Tuning the volume per atom of GaBSbN (R3m) by pressure

The target is a volume per atom of 14.914 Å³ for GaBSbN (R3m), to within 0.080 Å³. The setting varied is pressure, and each run uses PBE in SIESTA. The data cover the settings 0, 3, 6, 9 and 12 GPa and no others.

Starting at 0 GPa yields 15.779 Å³.
So far the result is too high, and pressure lowers the volume per atom. The search therefore moves to 6 GPa, which gives 14.926 Å³.
The search is complete after two runs, since the result lies within the tolerance.